Aim of this experiment: find the biaxial strain in the (001) plane that brings the static permittivity of MgO (rock salt) to 11.82 (tolerance 0.20). Method: PBE, as implemented in Quantum ESPRESSO 7.5. The runs can only be carried out at the following settings: 0, +1, +2 and +3 %.

At +3 %, the first calculation gives 14.32. Because the opening run was made at an extreme setting and already gave a value that is too high, the search can only move in one direction. We continue with +1 %, which yields 11.81. Since this value is within the tolerance, we stop here, after two runs. An interpolation between the runs places the exact value of 11.82 at about +1.01 %.